Among 14 crystals that contain platinum, I wanted one with a Fermi velocity of 6.634 ×10⁵ m/s, to within 0.200 ×10⁵ m/s. The Fermi velocity was calculated with PBEsol in Quantum ESPRESSO for one candidate at a time. For each candidate, the volume per atom from earlier calculations is as follows.

```
candidate   structure  volume per atom (Å³)
AgPt             R-3m                 15.60
GaPt        CsCl type                 14.67
CoNiPt           Imm2                 12.10
CuPt2       CdI2 type                 13.92
Ti2CuPt          P4mm                 14.64
Cu3Pt            C2/m                 12.36
PdPtTe2          Pmmm                 26.66
Ni2Pt           P-3m1                 12.27
NiPt            P-3m1                 13.07
PtRu3           P-6m2                 13.74
PtW            P4/mmm                 15.08
YPt3       Cu3Au type                 16.74
PtRh             R-3m                 14.26
HgPtTeSe       P4/mmm                 21.83
```

The choice follows a trend seen earlier among crystals that contain platinum, where a larger volume per atom mostly goes with a higher Fermi velocity.

I started with GaPt, which gives 7.830 ×10⁵ m/s.

Too high. I moved to Cu3Pt, whose volume per atom is smaller at 12.36 Å³, and got 6.705 ×10⁵ m/s.

That is close enough to 6.634 ×10⁵ m/s, so the search ends with this crystal.